The task: find, among 12 crystals of space group Imm2, a crystal whose maximum zone-centre phonon frequency without LO shift is 329.3 cm⁻¹ within 20.0 cm⁻¹. We run PBEsol in VASP, one candidate at a time. Here is the volume per atom of each candidate, as found in earlier calculations.

| candidate | volume per atom (Å³) |
|---|---|
| Cd3Te2Se | 32.114 |
| MgZn2Cd2Te5 | 31.449 |
| CuSi2P3 | 17.707 |
| GaIn2AsP2 | 24.403 |
| In3As2P | 27.254 |
| GaB2N3 | 7.405 |
| MgCdHgTe3 | 34.071 |
| AlGaInP3 | 21.872 |
| Al2GaAs2P | 21.968 |
| Si2GeSnO8 | 9.337 |
| Al5As4P | 22.401 |
| Si9Pb | 21.518 |

In earlier results for crystals of space group Imm2, the maximum zone-centre phonon frequency without LO shift was mostly lower where the volume per atom was larger. This tells us which candidate to try next.

1. Starting with Al2GaAs2P, we get 423.6 cm⁻¹.
2. Too high. We move to a larger volume per atom and take GaIn2AsP2, with 24.403 Å³, which gives 331.4 cm⁻¹.

That is close enough to 329.3 cm⁻¹. This crystal is the answer, and the search took two runs.